### Share of Se replaced by S needed for the target density of SiSe2 (Ibam)

The task is to find the share of Se replaced by S giving SiSe2 (Ibam) a density of 3.475 g/cm³, to within 0.080 g/cm³. Runs are done with PBE+D3(BJ) in GPAW. At present, runs can be done only at 0, 25, 50, 75 and 100 %.

The first run, at 50 %, gives 3.034 g/cm³. This is too low, and one run does not show which way to go, so a second run follows at 0 %. It gives 3.837 g/cm³.

A straight line through the last two runs reaches the target at about 23 %. The nearest available setting, 25 %, gives 3.439 g/cm³. This is close enough to the target, and the search ends after three runs.